Finding the pressure at which AlB5P6 (P-62m) reaches the wanted density

I search for the pressure that gives AlB5P6 (P-62m) a density of 2.403 g/cm³, within 0.020 g/cm³. The runs use PBE+D3(BJ) in GPAW 26.7.0. The available runs cover 0, 2, 4 and 6 GPa, with nothing in between.

My first run is at 0 GPa. It gives 2.269 g/cm³.
At this point the result is too low, and pressure raises the density. That points to 2 GPa, and the run there gives 2.400 g/cm³.
This lies within the tolerance, so I stop the search.